The aim was to identify, among 15 films with (010) faces, a crystal whose ionisation energy is 4.9 eV to within 0.1 eV, with each candidate calculated in turn by PBEsol+D3(BJ) in GPAW. The crystal structures used in these calculations had previously been relaxed at the PBEsol level. The band gap of each candidate is known from earlier calculations and is listed in the following table.

```
candidate	crystal structure	film	band gap (eV)
CsPbBr3(010)	Pnma	9.1 Å	3.1
Al2In2BAs5(010)	Cm	7.9 Å	0.8
Al2GaAsP2(010)	Imm2	17.6 Å	0.9
CaF2(010)	–	7 Å, F at the surface	6.7
Ca2HF3(010)	–	7 Å, H at the surface	4.7
Zn3HgS4(010)	Cm	3.9 Å	2.7
ZnCd2SeS2(010)	Imm2	12.1 Å	1.5
MgCdSe2(010)	Pmn2_1	8.5 Å	2.1
NaLiH4N2(010)	Fdd2	10.5 Å	2.3
Ga2InAsP2(010)	Imm2	8.0 Å	0.8
Ga3SbAs2(010)	Imm2	12.3 Å	0.6
In3SbAsP(010)	Imm2	8.7 Å	0.7
Si2GeC(010)	Cm	6.8 Å	0.3
BaCSNCl(010)	P2_1/m	9.1 Å	3.9
SiO2(010)	Cc	8.7 Å	1.8
```

In earlier results for films with (010) faces, crystals with a larger band gap mostly had a higher ionisation energy as well, which guides the selection here.

The first candidate is Ca2HF3(010), with a calculated ionisation energy of 5.7 eV.

As the result is too high, CsPbBr3(010) was taken next because of its smaller band gap, 3.1 eV, and it gives 5.9 eV.

The result for CsPbBr3(010) runs counter to the rule of thumb and lies further from the target, so the band gap does not settle the matter by itself. With the result above the target, we turned to Al2GaAsP2(010), whose band gap of 0.9 eV is smaller, and found 5.3 eV.

Being too high, this led us to a candidate with a smaller band gap, namely Si2GeC(010) (0.3 eV), for which the calculation gives 5.0 eV.

This crystal is therefore the one that was looked for, and the search ends after four runs.